Problem: which of 9 crystals that contain lithium has a formation energy of -2.7057 eV/atom, within 0.0800 eV/atom? The formation energy is calculated for one candidate at a time with PBEsol in VASP. Here are the candidates together with their volume per atom, taken from earlier calculations.

```
candidate,volume per atom (Å³)
NaLiTeSe (P3m1),25.07
LiPF4 (P-43m),13.48
Li2NbVO6 (Fm-3m),11.01
LiBTeS (Pmm2),18.63
LiIn2Sn (Heusler),24.11
Li2MnF6 (P-31c),10.29
LiGaHg2Te4 (I-4),31.60
NaLiBr2 (P4/mmm),23.22
LiNiSO (R3m),11.03
```

To guide the choice, we use a trend from earlier results for crystals that contain lithium: those with a larger volume per atom mostly have a higher formation energy. We begin with LiNiSO and obtain -1.0015 eV/atom. To bring the result down, the search picks a crystal with a smaller volume per atom: Li2MnF6 (10.29 Å³). It gives -2.6721 eV/atom. This is the crystal we were looking for, so the search ends.